Which of 12 crystals that contain titanium has a formation energy of -1.40 eV/atom, within 0.10 eV/atom? I calculate the formation energy with MS2 in VASP 6.6.1, one candidate at a time. I list below the mean nearest-neighbour distance of each candidate, as known from earlier calculations.

| candidate | structure | mean nearest-neighbour distance (Å) |
|---|---|---|
| TiRh2W | P4/mmm | 2.7105 |
| Ba2TiSnO6 | Fm-3m | 2.1703 |
| ZrHf2TiO8 | P-42m | 1.9969 |
| TiTa3C4 | Pm-3m | 2.2102 |
| TiAl3Ni2 | P4/mmm | 2.5282 |
| PbTiO3 | P4mm | 2.0396 |
| TiTaNbCo9 | P4mm | 2.5139 |
| TiNbN2 | P-6m2 | 2.1760 |
| MgTiO3 | P4mm | 1.8890 |
| HfTiSi2O8 | I-4m2 | 1.6943 |
| TiNbPb2O6 | Pmm2 | 2.0829 |
| ZrTi3O8 | P-42m | 1.9243 |

I chose candidates with this in mind: among crystals that contain titanium, earlier results show that the formation energy is mostly higher where the mean nearest-neighbour distance is larger.

1. TiTa3C4 comes first, and its formation energy is -0.71 eV/atom.
2. That is too high, so I take a crystal with a smaller mean nearest-neighbour distance next: PbTiO3, with 2.0396 Å. It gives -2.48 eV/atom.
3. A straight line through the last two results puts the target at a mean nearest-neighbour distance of about 2.1437 Å. Of the remaining candidates, Ba2TiSnO6 comes nearest (2.1703 Å), and it gives -2.91 eV/atom.
4. Contrary to the rule of thumb, Ba2TiSnO6 took the value further from the target. The mean nearest-neighbour distance clearly does not decide everything, and I go on. Since the value is below the target, I choose TiNbN2, whose mean nearest-neighbour distance is larger at 2.1760 Å. Its result is -1.39 eV/atom.

So this crystal is the one I was looking for, found after four runs.